## Matching a wanted band gap within crystals of space group Cm

Which of 10 crystals of space group Cm has a band gap of 0.96 eV, within 0.10 eV? To find out, I calculated the band gap with r2SCAN in the unnamed plane-wave code for one candidate after another.

The table below lists the formation energy of each candidate, taken from earlier calculations.

| candidate | formation energy (eV/atom) |
|---|---|
| Zr2WMoO10 | -2.726 |
| V3MoO8 | -2.419 |
| Mg3Cd2Te3Se2 | -0.971 |
| Ta2O5 | -3.033 |
| Mg2CdHg3S6 | -0.800 |
| Fe4NiPd3B8 | -0.077 |
| Al3Ga5As4P4 | -0.557 |
| Mg4TeS3 | -1.470 |
| ZrSiGeN4 | -0.718 |
| WSiC2 | 0.260 |

For crystals of space group Cm, the earlier data suggest a pattern: the formation energy and the band gap mostly move in opposite directions. So when I needed a smaller band gap, I looked at candidates with a higher formation energy.

I calculated WSiC2 first. The result was 0.00 eV.

That is too low, so I moved to a crystal with a lower formation energy: ZrSiGeN4, at -0.718 eV/atom. It gave 0.60 eV.

A linear estimate from the last two results points to a formation energy of about -1.305 eV/atom. Among those left, Mg4TeS3 with -1.470 eV/atom comes closest, and its result was 2.51 eV.

From a linear estimate through the last two results, the target lies near a formation energy of -0.860 eV/atom. The closest remaining candidate is Mg2CdHg3S6, at -0.800 eV/atom. It gave 0.96 eV.

That matches the target of 0.96 eV within the tolerance, which makes this crystal the one sought. The search took four runs.